Our task is to find, among 12 sheets that contain magnesium, a crystal with an ionisation energy of 8.5 eV, within 0.1 eV. Each candidate is calculated in turn with PBE+D3(BJ), using GPAW.

The table below gives the band gap of every candidate, taken from earlier calculations.

| candidate | form | band gap (eV) |
|---|---|---|
| MgHgI4 | single layer | 2.0 |
| MgCdBr2Cl2 | single layer | 3.6 |
| MgGeBr6 | single layer | 1.6 |
| MgCdI4 | single layer | 2.3 |
| MgAl2H8 | single layer | 4.7 |
| MgCdCl4 | 3 layers | 4.0 |
| MgZnI4 | single layer | 2.1 |
| MgCl2 | parallel, Cl over a deeper Cl | 5.9 |
| CaMg2Cl6 | single layer | 5.6 |
| MgH2O2 | 2 layers | 3.4 |
| MgZnBr4 | 2 layers | 3.5 |
| MgI2 | parallel, I over a deeper I | 3.8 |

Among sheets that contain magnesium, a larger band gap has mostly gone together with a higher ionisation energy in earlier results. We use this trend to decide which candidate to try next.

We start with MgCdBr2Cl2, whose ionisation energy comes out as 7.3 eV. As the last result is too low, we pick MgAl2H8, whose band gap of 4.7 eV is larger, and find 7.8 eV. To raise the result, a candidate with a larger band gap is selected: CaMg2Cl6 (5.6 eV), giving 8.2 eV. Since the value is too low, the search turns to a larger band gap, choosing MgCl2 (5.9 eV). It gives 8.5 eV. Since this is within the tolerance of the target, this crystal is the one we were looking for.